The goal is a volume per atom of 12.32 Å³ for Si5C3 (Cm), within 0.02 Å³, by adjusting the biaxial strain in the (001) plane. The runs below were done with Tersoff in LAMMPS. The set of settings is fixed at -2.4, -1.6, -0.8 and 0 %, and runs outside that set are not possible.

The first run, at 0 %, gives 12.45 Å³.

So far the result is too high, and because stretching a crystal usually gives it more volume, the search moves to -0.8 %. That run gives 12.33 Å³. That falls within the tolerance around the target, which ends the search.